# The minimum direct gap of films that contain lanthanum and the search for a target value

For a set of 9 films that contain lanthanum, the task is to find one with a minimum direct gap of 2.83 eV, within 0.10 eV. Candidates are calculated one by one with PBEsol in the unnamed plane-wave code. For each candidate, the mean nearest-neighbour distance was already available from earlier calculations:

\begin{tabular}{lrrr}
\hline
candidate & crystal structure & film & mean nearest-neighbour distance (Å) \\
\hline
LaSO(110) & Cmce & 5.4 Å & 2.147 \\
LaZnPO(100) & P4/nmm & 12.0 Å & 2.339 \\
La2MgHfSO5(11-20) & – & 11 Å, S at the surface & 2.134 \\
LaBiTeO2(100) & I4mm & 4.0 Å & 2.343 \\
LaNiBi(110) & half-Heusler & 4.7 Å & 2.498 \\
La2ScInO6(010) & P2\_1/c & 5.9 Å & 2.098 \\
LaTaSi2O8(100) & I-4m2 & 3.4 Å & 1.725 \\
LaOF(0001) & R-3m & 13.4 Å & 2.434 \\
La2SbTe3(100) & P4/nmm & 8.8 Å & 3.088 \\
\hline
\end{tabular}

Among films that contain lanthanum, a larger mean nearest-neighbour distance has mostly come with a smaller minimum direct gap in earlier results. The search used this to decide which candidate to try.

Starting with La2SbTe3(100), the calculated minimum direct gap is 0.31 eV. Too low, so a crystal with a smaller mean nearest-neighbour distance is tried: LaZnPO(100), at 2.339 Å, which gives 1.03 eV. This is too low, so a crystal with a smaller mean nearest-neighbour distance is next: La2ScInO6(010), whose mean nearest-neighbour distance is 2.098 Å. It gives 2.85 eV. This crystal is therefore the one the search was looking for.